Problem: from 13 crystals that contain iodine, find a crystal with a density of 5.00 g/cm³ (tolerance 0.10 g/cm³). The density is computed with r2SCAN in the unnamed code for one candidate at a time. The following table gives the known mean atomic mass of every candidate.

| candidate | structure | mean atomic mass (u) |
|---|---|---|
| Ba4I2BrClF4 | I4mm | 82.9 |
| Cs2InCuI6 | Fm-3m | 120.6 |
| AgHgI2 | P3m1 | 140.6 |
| KGeI3 | R3m | 98.5 |
| K4I3Cl | Im-3m | 71.6 |
| K2Na2IClO | I4mm | 43.2 |
| Bi4PIO4 | C2/m | 105.8 |
| ScSnSe2I | I-4m2 | 89.7 |
| Cs2V2I3Br3 | P-6m2 | 98.8 |
| Sc8P3I3 | C2/m | 59.5 |
| Cs3KI2Cl2 | I4/mmm | 95.3 |
| CsPbI3 | cubic perovskite | 144.2 |
| Ba2IClF2 | P4mm | 79.2 |

The choice is guided by a trend seen in earlier results for crystals that contain iodine: where the mean atomic mass is higher, the density is mostly higher.

First, Sc8P3I3 is calculated, with a density of 4.16 g/cm³. The last value is too low. Choosing a higher mean atomic mass leads to Ba2IClF2, with a mean atomic mass of 79.2 u, which gives 4.81 g/cm³. Joining the last two results by a straight line gives a mean atomic mass of about 85.0 u for the target. Among those left, Ba4I2BrClF4 is closest, at 82.9 u, and it gives 4.98 g/cm³. Its result lies within the tolerance, so this is the crystal that was looked for.